## Crystals that contain aluminium: picking one by its shear modulus

Our task is to find, among 17 crystals that contain aluminium, a crystal with a shear modulus of 96 GPa, within 3 GPa. Each candidate gets its own PET-OMat-S calculation in UPET.

Earlier calculations tell us the volume per atom of all the candidates. Let us write them down.

<table>
<tr><th>candidate</th><th>volume per atom (Å³)</th></tr>
<tr><td>Al8SiCS2N4 (Amm2)</td><td>14.060</td></tr>
<tr><td>HfAl2 (cubic Laves)</td><td>17.333</td></tr>
<tr><td>Li2AlGa2Ge (P1)</td><td>17.847</td></tr>
<tr><td>AlGaInSb3 (Cc)</td><td>32.097</td></tr>
<tr><td>Al3GaFe2 (C2)</td><td>12.962</td></tr>
<tr><td>AlIn5P6 (P3m1)</td><td>25.442</td></tr>
<tr><td>Al4InSb5 (R3m)</td><td>31.409</td></tr>
<tr><td>MnAl5Co2PtIr (Pm)</td><td>12.806</td></tr>
<tr><td>LuScAl2O6 (P-3m1)</td><td>11.017</td></tr>
<tr><td>Al3PN2 (I-4m2)</td><td>13.418</td></tr>
<tr><td>Al2InB3Sb3As3 (Cm)</td><td>22.039</td></tr>
<tr><td>RbAl6Au4 (P-6m2)</td><td>19.198</td></tr>
<tr><td>ScAlIn2N4 (P2/m)</td><td>11.538</td></tr>
<tr><td>Al5Ga3B2As10 (R3m)</td><td>21.725</td></tr>
<tr><td>Nb3AlNiMo3 (Pmm2)</td><td>16.032</td></tr>
<tr><td>AlBAsN (Pmm2)</td><td>12.497</td></tr>
<tr><td>Al3NiPtMo (Amm2)</td><td>14.039</td></tr>
</table>

If we look at earlier results for crystals that contain aluminium, a larger volume per atom mostly comes with a lower shear modulus. We choose the next candidate with that in mind.

Our first calculation, for RbAl6Au4, gives a shear modulus of 34 GPa. That lands too low. We choose LuScAl2O6, which has a smaller volume per atom of 11.017 Å³, and get 96 GPa. Here we find it: this is the crystal we are after.